Screening crystals of four elements for a target elastic constant C44

Using UPET 0.3.1 with PET-OMat-S, we calculate the elastic constant C44 of 10 crystals of four elements, one at a time, until one reaches 127.40 GPa within 4.00 GPa. Earlier calculations give the mean nearest-neighbour distance of each candidate, listed below.

```
candidate	mean nearest-neighbour distance (Å)
Hf2Sn2PI (P4mm)	2.8745
ZrHfAlN3 (P3m1)	2.1612
MgAg2SiTe4 (I-4)	2.6588
ZrTiRuN3 (P3m1)	2.1349
V4Ni4Si3Sn (P-43m)	2.3753
Si6Ge7Pb2C (P3m1)	2.3793
ScAl2GaN4 (P-42m)	1.9527
Nb3V2CN4 (R-3m)	2.1549
ScAl2GaN4 (R-3m)	2.0974
Li2MgMnPd4 (R-3m)	2.6304
```

For crystals of four elements, earlier results suggest that the elastic constant C44 is mostly lower where the mean nearest-neighbour distance is larger, and the search follows this trend.

We start with Nb3V2CN4, which gives 114.72 GPa. The value is too low, and ZrTiRuN3, having a smaller mean nearest-neighbour distance of 2.1349 Å, is therefore examined. It gives 126.47 GPa. This is the crystal we were after, which completes the search.